PET-OMAD-S calculations in UPET are used to find the share of Si replaced by Ge at which the Debye temperature of Si (diamond) equals 322 K to within 7 K. Runs are available at 0, 37.5, 50, 87.5 and 100 % and at no other settings.

The search opens with a run at 87.5 %, which gives 336 K.

Since the result is above the target and one run gives no direction, we add a run at 37.5 %, which yields 437 K.

At 100 %, the available setting closest to the linear estimate of 94 % from the last two runs, the result is 318 K.

With this result inside the tolerance, we stop after three runs.